The aim is to find the pressure for which Ti2SnPbO6 (P4/mmm) has a density of 7.01 g/cm³, with a tolerance of 0.02 g/cm³. Each run is a calculation with PBE in SIESTA. Calculations are available only at the following settings: 0, 3, 6 and 9 GPa.

At 9 GPa, the first run gives 7.23 g/cm³.

Given that the value is too high and that pressure raises the density, the appropriate next setting is 3 GPa. It yields 7.02 g/cm³. This is within tolerance: 7.02 g/cm³ at 3 GPa. The search took two runs.